The pressure at which B2CS (R3m) reaches a desired lattice parameter c

We look for the pressure that brings the lattice parameter c of B2CS (R3m) to 14.669 Å, within 0.010 Å, using LDA calculations in SIESTA 5.4.2. Each candidate setting must come from this list: 0, 1.5, 3 and 4.5 GPa.

A first calculation at 3 GPa yields 14.515 Å.

So far the result is too low, and physics points the way: pressure usually shortens the lattice parameters. The search therefore tries 0 GPa and obtains 14.667 Å. This one is within the tolerance, and the search finishes.